Task: find which of 13 crystals of space group P4/mmm has a formation energy of -2.486 eV/atom within 0.100 eV/atom, calculating the formation energy with PBEsol in VASP for one candidate at a time. The table lists the mean nearest-neighbour distance of every candidate, as known from earlier calculations.

```json
[
  {"candidate": "NaLaSi2O6", "mean nearest-neighbour distance (Å)": 1.9371},
  {"candidate": "Na4BrCl3", "mean nearest-neighbour distance (Å)": 3.0271},
  {"candidate": "HgGeTeSe", "mean nearest-neighbour distance (Å)": 2.8805},
  {"candidate": "Ca2ZrHfO6", "mean nearest-neighbour distance (Å)": 2.2035},
  {"candidate": "NbAu3", "mean nearest-neighbour distance (Å)": 2.8603},
  {"candidate": "Ca2ZrRuO6", "mean nearest-neighbour distance (Å)": 2.1282},
  {"candidate": "PtIrW6", "mean nearest-neighbour distance (Å)": 2.7848},
  {"candidate": "LiPt4Bi2P", "mean nearest-neighbour distance (Å)": 2.5672},
  {"candidate": "Ti2NiW", "mean nearest-neighbour distance (Å)": 2.6449},
  {"candidate": "Mn2NiPt", "mean nearest-neighbour distance (Å)": 2.6005},
  {"candidate": "K2NbSbO6", "mean nearest-neighbour distance (Å)": 2.1517},
  {"candidate": "YMgNO", "mean nearest-neighbour distance (Å)": 2.2502},
  {"candidate": "Sr2TiFeO6", "mean nearest-neighbour distance (Å)": 2.0532}
]
```

Guide: for crystals of space group P4/mmm, earlier results show a higher formation energy mostly where the mean nearest-neighbour distance is larger.

First: Na4BrCl3, giving -1.656 eV/atom. Above the target, so a smaller mean nearest-neighbour distance is needed: PtIrW6, at 2.7848 Å, gives 0.013 eV/atom. The result for PtIrW6 moved away from the target, against the rule of thumb, so mean nearest-neighbour distance is not all that counts. The search continues. To come down, the search turns to a smaller mean nearest-neighbour distance: Sr2TiFeO6 (mean nearest-neighbour distance 2.0532 Å) yields -2.690 eV/atom. A straight line through the last two results puts the target at a mean nearest-neighbour distance of about 2.1084 Å. Nearest among those left is Ca2ZrRuO6 (2.1282 Å), which gives -2.492 eV/atom. So this crystal is the one sought.